A search of crystals of two elements for a chosen minimum direct gap

Which of 12 crystals of two elements comes to a minimum direct gap of 5.74 eV, give or take 0.20 eV? To find out, HSEsol calculations in VASP 6.6.1 are run for one candidate at a time. Atomic positions and cells were taken from a prior relaxation with LDA.

The candidates are listed below together with their known mean atomic mass.

| candidate | structure | mean atomic mass (u) |
|---|---|---|
| Si3Ge | P3m1 | 39 |
| AlN | wurtzite | 20 |
| BP | wurtzite | 21 |
| GeO2 | P4_2/mnm | 35 |
| HgH2 | rutile | 68 |
| SiO2 | C222_1 | 20 |
| SnO2 | P4_2/mnm | 50 |
| SnS2 | I-42d | 61 |
| SiO2 | P3_121 | 20 |
| SiO2 | P4_12_12 | 20 |
| SiGe4 | C2/m | 64 |
| GeTe | R3m | 100 |

Earlier results for crystals of two elements point to a tendency for the minimum direct gap to be smaller when the mean atomic mass is higher, and the search makes use of this.

The crystal Si3Ge comes first, and its minimum direct gap turns out to be 1.36 eV. That is too low, so a crystal with a lower mean atomic mass is chosen next: AlN, whose mean atomic mass is 20 u. It gives 5.81 eV. The value is close enough to the target of 5.74 eV, so the search ends with this crystal.